This section determines, by r2SCAN calculations in the unnamed code, the biaxial strain in the (0001) plane that brings the volume per atom of ScInN2 (R-3m) to 12.008 Å³ within 0.030 Å³. Runs can be performed at -1, 0, +1 and +2 %, and at no other setting.

Run 1: at +1 %, result 12.175 Å³. It is known that stretching a crystal usually gives it more volume. With the present value too high, the next run uses -1 % and gives 11.814 Å³. A straight line through the last two runs reaches the target at about +0.1 %. The nearest available setting is 0 %, which gives 11.994 Å³. The result lies within the tolerance, so the search ends here.

Every run from the preceding description appears in the table below, in sequence.

```
strain (%)  volume per atom (Å³)
1                         12.175
-1                        11.814
0                         11.994
```